**The volume per atom of crystals that contain aluminium and the choice of a candidate**

The aim is to find, among 14 crystals that contain aluminium, one with a volume per atom of 28.698 Å³ within 0.700 Å³. Candidates are calculated one at a time with RPBE in SIESTA. The mean atomic mass is already known for each candidate and is listed below.

```
candidate  structure  mean atomic mass (u)
AlCuO2          R-3m                 30.63
Al3InO6           R3                 29.18
Al2NiRu         P4mm                 53.43
Al8CuAg3        C222                 50.25
AlGa5Sb5P         Cm                 84.61
Ga3AlAs4        P3m1                 66.98
Al2GaInO6         R3                 33.45
Al3Sb2As        Imm2                 66.56
TaAl2         P6/mmm                 78.30
AlIn2As3        P3m1                 80.23
AlInAs2          R3m                 72.91
AlCu         WC type                 45.26
Al3Sb2P        I-4m2                 59.24
Al2GaP2N        P3m1                 33.27
```

For crystals that contain aluminium, previous results indicate that the volume per atom is mostly larger where the mean atomic mass is higher. Candidates are chosen accordingly.

The search begins with Al2GaP2N. Its volume per atom is calculated as 18.137 Å³. The result falls short of the target, so the search turns to a higher mean atomic mass. With Al3Sb2As, whose mean atomic mass is 66.56 u, the value is 28.682 Å³. This crystal fulfils the requirement. No further candidates are examined.